Lattice parameter a of Ti2Mo2CN (I-4m2) as a function of pressure

Target: a lattice parameter a of 4.2303 Å within 0.0010 Å for Ti2Mo2CN (I-4m2). Variable: pressure. Calculations: r2SCAN, VASP. Only the settings 0, 3, 6 and 12 GPa are available for calculation.

First run, at 0 GPa: 4.2392 Å. The value so far is too high. Since pressure usually shortens the lattice parameters, the next setting is 6 GPa, on the side this indicates. It gives 4.2237 Å. A straight line through the last two runs reaches the target at about 3.4 GPa. The nearest available setting is 3 GPa, which gives 4.2297 Å. The result lies within the tolerance around the target 4.2303 Å. The search stops after three runs.